Using the unnamed code with PBEsol, we calculate the maximum zone-centre phonon frequency without LO shift of 12 crystals of space group F-43m that contain silver one by one until one comes to 229.68 cm⁻¹, within 6.00 cm⁻¹. For each candidate, the volume per atom is known from earlier calculations and is shown below.

\begin{tabular}{lr}
\hline
candidate & volume per atom (Å³) \\
\hline
Cu4AgSn & 13.920 \\
GaAgPtRu & 14.667 \\
MnInAgPd & 16.354 \\
TiAgPtRu & 14.990 \\
Cu2AgSn & 15.513 \\
TiCu4Ag & 12.949 \\
InFeAgPd & 15.905 \\
TiAgRhRu & 14.624 \\
InCuAgPd & 15.669 \\
InAgAu2 & 17.880 \\
InCu2Ag & 15.138 \\
InCu4Ag & 13.845 \\
\hline
\end{tabular}

Among crystals of space group F-43m that contain silver, a larger volume per atom has mostly gone with a lower maximum zone-centre phonon frequency without LO shift in earlier results, and the search uses this as a guide.

We begin with TiAgPtRu, which gives 200.01 cm⁻¹. Too low. The next choice is TiAgRhRu, whose volume per atom of 14.624 Å³ is smaller, and its result is 207.74 cm⁻¹. A straight line through the last two results puts the target at a volume per atom of about 13.585 Å³. Of the remaining candidates, InCu4Ag comes nearest (13.845 Å³), and it gives 319.21 cm⁻¹. To bring the value down, the next candidate has a larger volume per atom. This is Cu4AgSn at 13.920 Å³, giving 318.62 cm⁻¹. The search ends without a match. From the results so far and the rule that guided the search, the wanted crystal should have a volume per atom between 13.920 Å³ and 14.624 Å³, but none of the untried candidates lies in that range. The closest result was that of TiAgRhRu, at 207.74 cm⁻¹.